Calculations at the PET-OMat-S level in UPET were used to locate the pressure at which AlPO4 (P3_121) attains a mean nearest-neighbour distance of 1.5705 Å, to within 0.0005 Å. Runs can be carried out only at 0, 5, 10 and 15 GPa, with no intermediate settings.

The search starts at 0 GPa with a result of 1.5745 Å. So far the value is too high. It is known that pressure usually brings the atoms closer together, and the search therefore continues with 10 GPa, for which we obtain 1.5668 Å. The linear estimate based on the last two runs is about 5.2 GPa, and the closest setting that can be used, 5 GPa, gives 1.5703 Å. The value is within the tolerance, which ends the search.